Aim: find the biaxial strain in the (0001) plane at which WS2 (P6_3/mmc) has a minimum direct gap of 2.246 eV, within 0.030 eV. The runs use HSE06 in PySCF 2.15.1. These runs used structures relaxed previously with PBE+D3(BJ). The set-up allows -2, -1, 0, +1 and +2 % only, so any answer has to come from one of these.

At 0 % the calculation returns 2.396 eV. The value is above the target. With only one point the direction is unknown, so we try +1 %, which gives 2.237 eV. That is within the tolerance of the target, so the search stops here after two runs.